VCu3Se4 (P-43m): share of Se replaced by S required for a given lattice parameter a

Calculations with LDA in GPAW are used to find the share of Se replaced by S at which the lattice parameter a of VCu3Se4 (P-43m) equals 5.437 Å to within 0.009 Å. No settings other than 0, 25, 50, 75 and 100 % can be run.

The first run, at 75 %, gives 5.299 Å.

Since the value is too low and one run does not show the trend, the next run is at 50 %. Result: 5.346 Å.

By a linear estimate the target lies at about 2 %. The nearest setting, 0 %, is run next and gives 5.440 Å.

The search ends here, since the result is close enough to the target. Total: three runs.

For reference, the following table gives every run made so far, in chronological order.

```json
[
  {"share replaced (%)": 75, "a (Å)": 5.299},
  {"share replaced (%)": 50, "a (Å)": 5.346},
  {"share replaced (%)": 0, "a (Å)": 5.440}
]
```